**AlGa2In2P5 (R3m): finding the biaxial strain in the (0001) plane that gives the wanted mean nearest-neighbour distance**

The mean nearest-neighbour distance of AlGa2In2P5 (R3m) should come to 2.392 Å (tolerance 0.001 Å). The biaxial strain in the (0001) plane is varied, and each setting is calculated with r2SCAN in VASP 6.6.1. Calculations are limited to -3.6, -2.4, -1.2 and 0 %.

Starting at 0 %, the calculation gives 2.408 Å. Current value too high. As stretching a crystal usually moves its atoms apart, -2.4 % is the setting to try now. It gives 2.393 Å. Target reached, and the search ends after two runs.